The aim here is to find, among 10 crystals of three elements, one with a minimum direct gap of 3.9 eV to within 0.1 eV. Each candidate is calculated in turn using PBE in the unnamed code. The structures used here come from a prior relaxation with PBEsol. Each candidate's mean atomic mass is known in advance, as the following table shows.

| candidate | structure | mean atomic mass (u) |
|---|---|---|
| Ge2TeSe | R-3m | 88 |
| Si3GeO8 | C2/m | 24 |
| Ag2SO4 | Fddd | 45 |
| Ag2CO3 | C2/m | 46 |
| Na6S5O | P31m | 26 |
| Na2CO3 | C2/m | 18 |
| MgTiO3 | R-3 | 24 |
| MgGeO3 | R-3 | 29 |
| ScAlN2 | R-3m | 25 |
| ScGaN2 | R-3m | 36 |

The choice is guided by earlier results for crystals of three elements: those whose mean atomic mass is higher mostly have a minimum direct gap that is smaller.

Our first calculation, for Na6S5O, yields 1.3 eV. The value falls short, so we move to Si3GeO8, with a lower mean atomic mass of 24 u, and obtain 3.9 eV. It therefore matches the target of 3.9 eV, and the search is complete.